This entry searches for the strain along [110] under uniaxial stress at which GeSn (I-4m2) has a volume per atom of 22.581 Å³, within 0.020 Å³. All runs use PBEsol in GPAW 26.7.0. Runs are available only at -1, 0, +1 and +2 %.

Starting at 0 % gives 22.470 Å³. So far the value is too low. The search moves to +2 % because stretching a crystal usually gives it more volume. Result: 22.710 Å³. The last two runs, joined by a straight line, point to about +0.9 %. The closest available setting is +1 %, which gives 22.592 Å³. This meets the target of 22.581 Å³. No further runs.